At which strain along [010] under uniaxial stress does the volume per atom of AlGa3P2N2 (Cm) reach 15.16 Å³, within 0.01 Å³? I answer this with r2SCAN calculations in VASP 6.6.1. Runs were possible only at -2.4, -1.6, -0.8 and 0 %, so the answer is limited to these settings.

The run at −2.4 % comes first and gives 15.09 Å³. Because stretching a crystal usually gives it more volume and the current value is too low, the next setting to try is −0.8 %. It gives 15.22 Å³.

Drawing a straight line through the last two results, I expect the target at about −1.54 %. At −1.6 %, the nearest setting, I get 15.16 Å³. This is within the tolerance, so I stopped after three runs.

For reference, here are all of these runs in the order in which I carried them out.

```
strain (%)  volume per atom (Å³)
−2.4                       15.09
−0.8                       15.22
−1.6                       15.16
```